# Dependence of the in-plane stress of Si3N4 (P31c) on the biaxial strain in the (0001) plane

At what biaxial strain in the (0001) plane does the in-plane stress of Si3N4 (P31c) come to 4.433 GPa, within 0.500 GPa? To find out, calculations were run with PET-OMat-S in UPET. Calculations are available only at the settings -1, -0.5, +0.5 and +1 %.

The search begins at +0.5 %, where the result is 2.239 GPa.

At this stage the value was too low. It is known that more stretching needs more tensile stress. The search therefore turned to +1 %, and the result was 4.444 GPa.

This is close enough to the target of 4.433 GPa, and the search stops.